Using Quantum ESPRESSO and PBE, the density is calculated for candidates from a set of 11 crystals of space group P4/nmm, one at a time, until a value within 0.200 g/cm³ of 7.493 g/cm³ is found. The mean atomic mass of each candidate is already known and is listed below.

```json
[
  {"candidate": "MnFeAs", "mean atomic mass (u)": 62},
  {"candidate": "TiCd", "mean atomic mass (u)": 80},
  {"candidate": "ZrCd", "mean atomic mass (u)": 102},
  {"candidate": "Pt2Sb", "mean atomic mass (u)": 171},
  {"candidate": "VMnP", "mean atomic mass (u)": 46},
  {"candidate": "HfCd", "mean atomic mass (u)": 145},
  {"candidate": "ZrSiS", "mean atomic mass (u)": 50},
  {"candidate": "ScAuC2", "mean atomic mass (u)": 66},
  {"candidate": "LaSbSe2O", "mean atomic mass (u)": 87},
  {"candidate": "SrHCl", "mean atomic mass (u)": 41},
  {"candidate": "InAlN2", "mean atomic mass (u)": 42}
]
```

Selection rule, valid for crystals of space group P4/nmm: a higher mean atomic mass mostly indicates a higher density, according to earlier results.

The search begins with InAlN2, which gives 6.434 g/cm³.

Since the value falls short of the target, the search moves to a higher mean atomic mass. ZrSiS, at 50 u, gives 4.894 g/cm³.

The value for ZrSiS deviates from the trend expected from its mean atomic mass. Factors other than mean atomic mass evidently contribute. The search goes on. To raise the result, LaSbSe2O is chosen, whose mean atomic mass is higher (87 u). Its value is 5.841 g/cm³.

Linear estimate: target at mean atomic mass ≈ 152 u. Nearest remaining candidate: HfCd, mean atomic mass 145 u. Result: 11.069 g/cm³.

A straight line through the last two results puts the target at a mean atomic mass of about 105 u. Of the remaining candidates, ZrCd (102 u) comes nearest. It gives 7.614 g/cm³.

The search is complete: the crystal sought has been identified after five runs.